One candidate at a time, PBE calculations in the unnamed code give the mean nearest-neighbour distance of 12 crystals of four elements until one reaches 2.59 Å, within 0.03 Å. The mean atomic mass is already known for every candidate:

| candidate | structure | mean atomic mass (u) |
|---|---|---|
| MnFe2Ni7Pt2 | Pmm2 | 80.6 |
| Al2Ga2InSb5 | R3m | 91.7 |
| MnAl2FeF10 | C2/m | 25.3 |
| SrLi2Ta2Te7 | I4/mmm | 113.0 |
| ZrIr6Si3Ge3 | P-6m2 | 119.0 |
| GaAgTeSe | P4/mmm | 96.0 |
| NbAu3SeS3 | R3m | 107.4 |
| SrCaAg4O4 | C2 | 62.3 |
| Eu2MnCrBi4 | Imm2 | 155.8 |
| ZrTa2Nb2N5 | R3m | 70.9 |
| Hf2Sn2PI | P4mm | 125.4 |
| LaZnSbO | P4/nmm | 85.5 |

The choice rests on earlier results for crystals of four elements. There, the mean nearest-neighbour distance is mostly larger where the mean atomic mass is higher. To begin, MnFe2Ni7Pt2 was calculated. It gives 2.52 Å. Below target, so Al2Ga2InSb5 is chosen for its higher mean atomic mass of 91.7 u. It yields 2.71 Å. A straight line through the last two results puts the target at a mean atomic mass of about 84.7 u. Closest among those left is LaZnSbO (85.5 u), which gives 2.58 Å. Done in three runs: this crystal is the one that was looked for.